Screening of crystals that contain oxygen by transverse speed of sound

Among 10 crystals that contain oxygen, a crystal with a transverse speed of sound of 4.669 km/s, to within 0.090 km/s, was sought. Candidates were calculated one after another with PBEsol, using the unnamed code. The candidates are listed below together with their mean atomic mass, which was known in advance.

| candidate | structure | mean atomic mass (u) |
|---|---|---|
| NbAlO4 | C2/m | 30.65 |
| VBe3O4 | Pm-3m | 17.75 |
| Li3Ag5O4 | C2/m | 52.01 |
| SrAgO2 | P4/mmm | 56.87 |
| ZrHfGe2O8 | C2/m | 45.25 |
| SrNb2PbO6 | Fm-3m | 57.66 |
| CaCdSi2O6 | C2/c | 30.47 |
| TaAlO4 | Pnc2 | 45.32 |
| VO | Pm-3m | 33.47 |
| ZrTi2N2O | I4mm | 38.50 |

In earlier results for crystals that contain oxygen, crystals whose mean atomic mass was higher mostly had a lower transverse speed of sound. Candidates were chosen with this in mind.

VO was calculated first, and its transverse speed of sound was found to be 5.359 km/s.

As the value exceeded the target, the next candidate was ZrHfGe2O8, whose mean atomic mass was higher at 45.25 u. The result was 3.553 km/s.

By a linear estimate from the two latest results, the target corresponds to a mean atomic mass of about 37.97 u. The closest remaining candidate, ZrTi2N2O at 38.50 u, yielded 4.713 km/s.

The value agreed with the target of 4.669 km/s, so this crystal was taken as the one sought.